### Effective electron mass as the selection criterion among crystals that contain magnesium

The aim was to find which of 10 crystals that contain magnesium had an effective electron mass of 0.543 mₑ, within 0.020 mₑ. The effective electron mass was calculated for one candidate at a time with PBEsol in VASP. The table below records the band gap of each candidate, taken from earlier calculations.

| candidate | structure | band gap (eV) |
|---|---|---|
| Mg2HfGeO6 | Cm | 3.04 |
| Mg3Zn4CdO8 | R-3m | 0.94 |
| MgSc4ZnO8 | F-43m | 3.54 |
| Mg3CdS4 | Amm2 | 2.47 |
| Mg4AsBr5 | P-62m | 1.72 |
| Mg2Zn6TeSeS6 | Cm | 0.64 |
| Mg2Cd2SeS3 | Cm | 1.76 |
| Mg4CdSe4S | Imm2 | 2.05 |
| La2MgSiO6 | R-3 | 4.02 |
| Mg5ZnHg2Se4S4 | Imm2 | 1.26 |

The choice of candidates followed a trend seen in earlier results for crystals that contain magnesium: where the band gap was larger, the effective electron mass was mostly larger as well.

Candidate 1, Mg2Zn6TeSeS6, gave an effective electron mass of 0.160 mₑ. The result lay below the target. The next candidate, Mg3CdS4, had a larger band gap (2.47 eV) and gave 0.247 mₑ. Since the value fell short of the target, MgSc4ZnO8 was chosen for its larger band gap of 3.54 eV. Its result was 0.557 mₑ. This crystal met the target, so the search stopped here.